For CdO (CsCl type), we search for the pressure that gives a mean nearest-neighbour distance of 2.4847 Å, within 0.0030 Å. Each run uses r2SCAN in GPAW 26.7.0. The workflow accepts only 0, 3, 6 and 12 GPa as settings, so the answer has to come from this list.

At 0 GPa, the first calculation yields 2.5013 Å.

The current value is too high. Physics tells us that pressure usually brings the atoms closer together. On that basis we pick 3 GPa next and get 2.4858 Å.

With this result inside the tolerance, the search is complete.